Search over the biaxial strain in the (001) plane for a target density of CuSeS (Pca2_1)

The aim of this part was to find the biaxial strain in the (001) plane at which the density of CuSeS (Pca2_1) reached 5.58 g/cm³, within 0.01 g/cm³. To answer this, calculations were run with WC in SIESTA 5.4.2. The only settings at which runs could be carried out were 0, +1, +2 and +3 %.

At 0 %, the first calculation gave 5.65 g/cm³. At this point the value was too high. From physics, stretching a crystal usually lowers its density. Following this, +2 % was run next and gave 5.52 g/cm³. A linear estimate based on the last two runs gave about +1.1 %. The run at the nearest available setting, +1 %, gave 5.58 g/cm³. As this was close enough to 5.58 g/cm³, the search was finished.

The runs were recorded in the table below in the same order as they were made.

| strain (%) | density (g/cm³) |
|---|---|
| 0 | 5.65 |
| 2 | 5.52 |
| 1 | 5.58 |